Which of 13 crystals that contain tin has a Fermi velocity of 2.4 ×10⁵ m/s, within 0.3 ×10⁵ m/s? To find out, the Fermi velocity is calculated with PBEsol in GPAW 26.7.0 for one candidate at a time. The atomic positions and cell shapes had already been relaxed with PBE before the present calculations.

The known values of the mean atomic mass for all candidates are collected in the table below.

```
candidate,structure,mean atomic mass (u)
NiSnPF,P4/mmm,56.8
Hf2GeSn,P3m1,137.1
MgAuSn,half-Heusler,113.3
MnPtSn,half-Heusler,122.9
CdSnN2,P3m1,64.8
Mn2CoSn,F-43m,71.9
CuAgPtSn,F-43m,121.3
VSiSnC,P3m1,52.4
NiAgSn2,P-3m1,101.0
InAuSn,P3m1,143.5
BaSn,Cmcm,128.0
NiCu2Sn,Heusler,76.1
NiSnAs2,R3m,81.8
```

The search is guided by a trend seen in earlier results for crystals that contain tin, namely that those with a higher mean atomic mass mostly also have a higher Fermi velocity. Our first calculation is for MnPtSn, and the result is 5.2 ×10⁵ m/s. Too high. Following the rule of thumb, we move to a lower mean atomic mass and calculate NiAgSn2 (101.0 u), which gives 7.5 ×10⁵ m/s. With NiAgSn2 the value moves away from the target, which shows that the mean atomic mass is not the only factor. We carry on with the search. We are above the target, so a crystal with a lower mean atomic mass comes next. For VSiSnC, with 52.4 u, the value is 2.5 ×10⁵ m/s. With this value inside the tolerance, the search is complete after three runs, and this crystal is the one sought.